## Control of the Grüneisen parameter of Mg2FeH6 (Fm-3m) by pressure

We sought the pressure at which the Grüneisen parameter of Mg2FeH6 (Fm-3m) reaches 1.32, within 0.02, using PBEsol calculations in VASP 6.6.1. Runs can be performed at 0, 5, 10 and 20 GPa, and at no other setting.

The first run, at 0 GPa, gave 1.65. Starting at the limit of the range, the first run gave too high a value. The remaining settings all lie on one side of it. Of these, 10 GPa comes next. Its run gives 1.40. A further step in the same direction, to 20 GPa, gave 1.28. No available setting meets the tolerance. The results for 10 GPa and 20 GPa, two adjacent settings, lie on either side of 1.32. The better of these is 20 GPa, giving 1.28. Interpolating linearly between them, the target would be reached at about 16.7 GPa.